The aim is a volume per atom of 17.20 Å³ for Li3Al2 (R-3m), within 0.06 Å³. The biaxial strain in the (11-20) plane required is searched for with r2SCAN in VASP 6.6.1. Calculations are available for 0, +1.2, +2.4 and +3.6 % only.

The first calculation, at 0 %, results in 16.06 Å³. It is known that stretching a crystal usually gives it more volume. As the current value is too low, +2.4 % is run next and gives 16.80 Å³. The target is estimated at about +3.7 % by a straight line through the last two points. A run at +3.6 %, the nearest available setting, gives 17.17 Å³. This result lies within the tolerance, so no further runs are made.